### Selection from crystals that contain magnesium on the basis of maximum zone-centre phonon frequency without LO shift

This memo sets out a search among 13 crystals that contain magnesium for a maximum zone-centre phonon frequency without LO shift of 339.3 cm⁻¹ within 20.0 cm⁻¹, calculating one candidate at a time with PET-OMat-S in UPET.

Values of volume per atom from earlier calculations are available for all candidates and are given here.

| candidate | structure | volume per atom (Å³) |
|---|---|---|
| Mg2Co3Ni3C2 | Pmmm | 10.9 |
| CaMg2Al2 | Cm | 24.5 |
| Mg3Cd3TeS5 | P3m1 | 26.1 |
| YMg2VO6 | Cc | 12.8 |
| GdMgCo4 | F-43m | 14.5 |
| Mg2HgTe3 | Imm2 | 35.3 |
| Mg2TeS | P6_3mc | 28.3 |
| MgTa2O6 | Cmmm | 11.8 |
| MgHg4SeS4 | R3m | 26.9 |
| MgSb2 | P2_1/m | 27.3 |
| Mg2Pb | antifluorite | 27.5 |
| Na2MgMn3O8 | R-3m | 11.4 |
| LaMgNi2S6 | Fm-3m | 18.4 |

For crystals that contain magnesium, previous results indicate that the maximum zone-centre phonon frequency without LO shift is mostly lower where the volume per atom is larger. The choice of the next candidate follows this trend.

The first calculation, for Na2MgMn3O8, yields 638.7 cm⁻¹.

Being too high, this points towards a larger volume per atom. The candidate Mg3Cd3TeS5, with a volume per atom of 26.1 Å³, gives 367.6 cm⁻¹.

From the last two results, a linear estimate puts the target at a volume per atom of roughly 27.6 Å³. Among those left, Mg2Pb is nearest with 27.5 Å³. It yielded 194.1 cm⁻¹.

Next comes MgHg4SeS4, chosen for its smaller volume per atom of 26.9 Å³ because the last result was too low, and it yields 330.4 cm⁻¹.

The result lies within tolerance of the target of 339.3 cm⁻¹, so the search closes with this crystal.